The question is which of 13 crystals that contain antimony has a longitudinal speed of sound of 4.1 km/s, within 0.1 km/s. I answer it by calculating the candidates one after another with PET-OMAD-S in UPET. I start from earlier calculations, which give the mean nearest-neighbour distance for every candidate:

```
candidate              mean nearest-neighbour distance (Å)
Al2Ga2SbAs3 (P-4m2)                                   2.49
Al2SbP (P3m1)                                         2.45
GaAlSb2 (F-43m)                                       2.65
In3SbPN (P3m1)                                        2.40
Li7SbO6 (R3)                                          1.92
RbSb2 (cubic Laves)                                   3.41
Ba2Sb (I4/mmm)                                        3.53
MgNiSb (half-Heusler)                                 2.60
BSi2Sb (I-42d)                                        2.17
Ga7Sb3P4 (R3)                                         2.42
NaLi5Sb2 (P3m1)                                       2.76
Al2In4Sb2AsP3 (Cm)                                    2.52
ScSbTe2S (Cm)                                         2.74
```

Earlier results for crystals that contain antimony show that those with a larger mean nearest-neighbour distance mostly have a lower longitudinal speed of sound, and I used this to guide my choice.

I started with Ga7Sb3P4. Its longitudinal speed of sound comes out as 4.8 km/s.

Above target, so the next candidate is GaAlSb2, with a larger mean nearest-neighbour distance of 2.65 Å. It gives 4.2 km/s.

This crystal meets the target of 4.1 km/s, and I stopped the search here.